Which share of F replaced by Cl gives Rb2KAsF6 (Fm-3m) a formation energy of −2.19 eV/atom, to within 0.05 eV/atom? r2SCAN runs in GPAW 26.7.0 settle this. Runs are possible only at the following settings: 0, 16.7, 50, 83.3 and 100 %.

First run: 16.7 %, giving −2.53 eV/atom.

The value is below the target, but one run cannot show the direction. At 50 % the result is −2.16 eV/atom. The target −2.19 eV/atom is met within the tolerance, and the search ends.